The question for this part of the work was at what strain along [0001] under uniaxial stress the volume per atom of AgPt (WC type) comes to 15.902 Å³, within 0.009 Å³. We answered it with WC calculations in GPAW. The set of settings we were able to run comprises 0, +0.75, +1.5 and +2.25 % and nothing else.

A first run at 0 % yielded 15.784 Å³. Since stretching a crystal usually gives it more volume, and the value found so far was too low, the search shifted to +1.5 %, where the result was 15.906 Å³. That is close enough to the target of 15.902 Å³, and no further runs were needed. An interpolation between the runs puts the setting for exactly 15.902 Å³ at roughly +1.451 %.